Determination of the share of Ga replaced by Al at which ScGa3In2N6 (Cm) attains a specified effective electron mass

For ScGa3In2N6 (Cm), the share of Ga replaced by Al is to be found at which the effective electron mass equals 0.141 mₑ within 0.005 mₑ. Runs are made with PBE in VASP. The available settings are restricted to 0, 33.3, 66.7 and 100 %.

The first run, at 33.3 %, gives 0.167 mₑ. The value is above the target, and the direction of change is not yet known, so 100 % is tried next. It gives 0.239 mₑ.

A straight line through the last two runs reaches the target at about 9 %. The nearest available setting, 0 %, gives 0.142 mₑ. The target of 0.141 mₑ is thus reached within the tolerance, and the search ends here.